Among 11 crystals that contain sodium, we seek one with a band gap of 1.3 eV, allowing a deviation of 0.2 eV. Each candidate is calculated separately with HSE06, using the unnamed plane-wave code. The calculations start from crystal structures that had previously been relaxed with PBEsol.

The following table lists the candidates together with their mean atomic masses, which were available beforehand.

```
candidate,structure,mean atomic mass (u)
NaMnP,P4/nmm,36.30
NaInTe2,I4/mcm,98.25
Na2TaNbO6,P4/mmm,41.58
NaTaO3,R3c,50.39
NaHO,P2_1/m,13.33
NaInRe2O8,I-4,53.19
NaCrS2,R-3m,34.78
Na2Cu2WO6,C2/m,41.17
Na6VWO8,P2,31.29
NaAuSe,P6_3/mmc,99.64
NaScSe2,R-3m,56.47
```

Earlier results for crystals that contain sodium show that those with a higher mean atomic mass mostly have a smaller band gap, and this guided the choice of candidates.

The search starts with NaScSe2, whose band gap comes out at 2.1 eV. That result is too high, so the next candidate is a crystal with a higher mean atomic mass: NaInTe2, whose mean atomic mass is 98.25 u. It gives 1.3 eV. With this the search ended, since this crystal meets the target of 1.3 eV, after two runs in total.